# Tuning the uniaxial stress of HfV3Si8 (Amm2) through the strain along [001] under uniaxial stress

This search targets a uniaxial stress of 1.12 GPa (within 0.20 GPa) for HfV3Si8 (Amm2) by varying the strain along [001] under uniaxial stress. All runs use PET-OMat-S in UPET. Calculations were feasible at -1.5, -0.75, +0.75 and +1.5 % and at no other setting.

The initial run at −1.5 % gives a value of −2.59 GPa.
At this point my result was too low. It is known that more stretching needs more tensile stress, so the next setting I chose was +0.75 %, and it yielded 1.18 GPa.
The result agrees with 1.12 GPa within the tolerance, which concluded the search. In total I made two runs.